Which of 11 crystals of space group R3m has a mean nearest-neighbour distance of 2.5270 Å within 0.0200 Å? The mean nearest-neighbour distance is calculated with SevenNet-0+D3(BJ) in SevenNet, one candidate at a time.

Each candidate's mean atomic mass, already known, is listed in the table.

| candidate | mean atomic mass (u) |
|---|---|
| BiSbTe2Se | 133.0 |
| InS | 73.4 |
| GaInTeSe | 97.8 |
| Mg2PBr | 39.9 |
| Bi3SbS6 | 94.1 |
| Ga2SeS | 62.6 |
| ScSb3Te4Se2 | 107.9 |
| YAlO3 | 32.8 |
| Zn3BeSe4 | 65.1 |
| Sb2Te2Se | 115.5 |
| WSeS | 98.3 |

The choice uses the trend found earlier for crystals of space group R3m: a higher mean atomic mass mostly comes with a larger mean nearest-neighbour distance.

For the first candidate, Bi3SbS6, the mean nearest-neighbour distance is 2.7557 Å. Being too high, the result calls for a lower mean atomic mass. Zn3BeSe4, with 65.1 u, gives 2.3665 Å. The straight line through the last two results reaches the target near a mean atomic mass of 77.1 u. The nearest candidate left is InS (73.4 u), with 2.5307 Å. This is the crystal sought, and the search ends.